Which of 12 crystals of three elements has a density of 8.77 g/cm³, within 0.20 g/cm³? To find out, the density is calculated with MACE-MPA-0 in MACE 0.3.16 for one candidate at a time. As a guide, the known mean atomic mass of each candidate is collected in the table that follows.

| candidate | structure | mean atomic mass (u) |
|---|---|---|
| MgZn4O5 | R-3m | 36.6 |
| Nb3CoNi7 | Cm | 68.0 |
| ScAlO3 | Imma | 24.0 |
| CoCuPt2 | P2/m | 128.2 |
| ZrTiN2 | P3m1 | 41.8 |
| Ti5SiC6 | P31m | 28.3 |
| Y3ScO6 | P-3m1 | 40.8 |
| Ti2AlN3 | P6_3mc | 27.5 |
| La3ScN | Pm-3m | 95.1 |
| SiSnSe4 | F-43m | 77.1 |
| Ni2AgGe | Heusler | 74.5 |
| BaGeF6 | R-3m | 40.5 |

Earlier results for crystals of three elements show that those with a higher mean atomic mass mostly have a higher density. This trend guides the choice of candidates. We begin with CoCuPt2, which gives 15.32 g/cm³. Above the target as it is, this result calls for a crystal with a lower mean atomic mass. The choice falls on Nb3CoNi7, with 68.0 u, which gives 8.89 g/cm³. This crystal is the one sought, and the search ends after two runs.